Calculations with PET-OMat-S+D3(BJ) in UPET serve to locate the biaxial strain in the (100) plane at which YCuSe2 (P2_1/c) reaches a mean nearest-neighbour distance of 2.5025 Å, within 0.0010 Å. Runs are possible at -3, -1.5, 0, +1.5 and +3 % only, so the answer has to be one of these settings.

With the setting at 0 %, the first result is 2.5190 Å.

It is known that stretching a crystal usually moves its atoms apart. With the current value too high, this points to -3 %, and the result there is 2.5026 Å.

Here the target of 2.5025 Å is met within the tolerance, after two runs in total.